Task: find which of 10 crystals that contain magnesium has a mean nearest-neighbour distance of 2.811 Å, within 0.040 Å. The mean nearest-neighbour distance is calculated for one candidate at a time with PBEsol in VASP 6.6.1. The following table gives the mean atomic mass of every candidate, known in advance.

| candidate | mean atomic mass (u) |
|---|---|
| Mg3CdTe4 (Cm) | 87.0 |
| Mg7HgTe2S6 (P3m1) | 51.1 |
| CaMgPt6O8 (Pm-3) | 85.2 |
| MgGa6Co6 (P6/mmm) | 61.2 |
| Mg4TeSe2S (P2/m) | 51.9 |
| CsMgBi (P4/nmm) | 122.1 |
| MgSiO3 (R-3c) | 20.1 |
| MgSnN2 (P3m1) | 42.8 |
| MgMnGe2N4 (Cm) | 35.1 |
| MgSc2 (P6_3/mmc) | 38.1 |

Among crystals that contain magnesium, earlier results show that a higher mean atomic mass mostly goes with a larger mean nearest-neighbour distance. This guides the choice of candidates. First, Mg4TeSe2S is calculated. Its mean nearest-neighbour distance is 2.723 Å. Next, with a higher mean atomic mass: MgGa6Co6 (61.2 u), giving 2.463 Å. MgGa6Co6 runs against the heuristic: its result lies further from the target. Other factors than mean atomic mass matter, so the search continues. To raise the result, CaMgPt6O8 is tried, with a higher mean atomic mass of 85.2 u. It gives 2.091 Å. The result for CaMgPt6O8 moved away from the target, against the rule of thumb, so mean atomic mass is not all that counts. The search continues. Since the value is too low, the next candidate is CsMgBi, whose mean atomic mass is higher (122.1 u). Result: 3.278 Å. The result lies above the target, so the search moves to a lower mean atomic mass. Mg3CdTe4, at 87.0 u, gives 2.790 Å. The search stops here, since this crystal matches 2.811 Å.